Biaxial strain in the (100) plane as a handle on the effective hole mass of WMoTe2S2 (Cm)

At which biaxial strain in the (100) plane does the effective hole mass of WMoTe2S2 (Cm) come to 1.11 mₑ, within 0.02 mₑ? Calculations with r2SCAN+D3(BJ) in GPAW answer this. The settings that can be run are -0.75, 0, +0.75 and +1.5 %, and nothing in between.

The search begins at 0 %, which gives 1.31 mₑ. This is too high, and a single run does not show which way to go, so a second run is made at +1.5 %. It gives 1.11 mₑ. With this, the result is within the tolerance and we stop after two runs.